# The volume per atom of Nb2WMoSe8 (Pmm2) as a function of the strain along [100] under uniaxial stress

The question is this. At which strain along [100] under uniaxial stress does the volume per atom of Nb2WMoSe8 (Pmm2) reach 21.55 Å³, within 0.01 Å³? Calculations with r2SCAN+D3(BJ) in VASP will answer it. Only the settings 0, +0.75, +1.5 and +2.25 % can be computed. Values between them are not available.

The first setting is 0 %. It gives 21.28 Å³. The current value is too low. We recall that stretching a crystal usually gives it more volume. This points to +1.5 % as the next setting, and the calculation gives 21.47 Å³.

Drawing a straight line through the last two points, we expect the target near +2.13 %. The run at +2.25 %, the nearest setting, gives 21.55 Å³. The result is close enough to 21.55 Å³. The search is complete after three runs.